Tuning the density of ZrO (P-62m) by biaxial strain in the (0001) plane

At which biaxial strain in the (0001) plane does the density of ZrO (P-62m) come to 6.822 g/cm³? The answer is found by calculations with r2SCAN in VASP 6.6.1. A deviation of up to 0.006 g/cm³ is accepted. Calculations are restricted to the settings 0, +0.5, +1 and +1.5 %.

The starting setting is +1.5 %. The calculated value there is 6.780 g/cm³.

The current value is too low. It is known that stretching a crystal usually lowers its density. The search therefore moves to +0.5 %, which gives 6.865 g/cm³.

Fitting a straight line to the last two runs gives an estimate of +1.01 %. The run is made at +1 %, the nearest available setting. The result is 6.822 g/cm³.

This meets the tolerance. The workflow ends the search.